This search asks at which pressure the lattice parameter a of Ta2O5 (Cmmm) reaches 3.8234 Å, within 0.0020 Å. PBEsol calculations in Quantum ESPRESSO 7.5 answer it. Runs exist only at the following settings: 0, 1.5, 3, 4.5 and 6 GPa.

Starting at 4.5 GPa, the calculation gives 3.8190 Å. The value so far is too low. Since pressure usually shortens the lattice parameters, the search moves to 1.5 GPa, which gives 3.8359 Å. The runs at 1.5 GPa and 4.5 GPa enclose the target. A run at 3 GPa, between the two, yields 3.8273 Å. Between 3 GPa and 4.5 GPa the result passes the target of 3.8234 Å, but both values stay outside the tolerance and no further setting is available. The best result is 3.8273 Å, at 3 GPa. A straight line through the two results reaches the target at about 3.7 GPa.